### Finding the biaxial strain in the (0001) plane that gives Mg2SiGeO6 (R3) a chosen band gap

This example asks at which biaxial strain in the (0001) plane the band gap of Mg2SiGeO6 (R3) equals 7.46 eV, to within 0.03 eV. We answer it by calculations in GPAW 26.7.0 with PBE0@PBE. Before these calculations, the structures had been relaxed with another method, LDA. Calculations are available only at the following settings: 0, +0.5, +1 and +1.5 %.

The search begins at +1.5 %, where the result is 7.22 eV. Since the first run already sat at one end of the range of settings and its value was too low, the remaining candidates all lie on one side of it. Of these, +0.5 % comes next, and it gives 7.52 eV. Since the target falls between the values at +0.5 % and +1.5 %, we try +1 %, which lies between them, and obtain 7.38 eV. Neither +0.5 % nor +1 % reaches 7.46 eV within the tolerance, although the target lies between their results and no setting lies between them. We therefore report +0.5 %, with 7.52 eV, as the closest. Linear interpolation suggests the target would be met at about +0.71 %.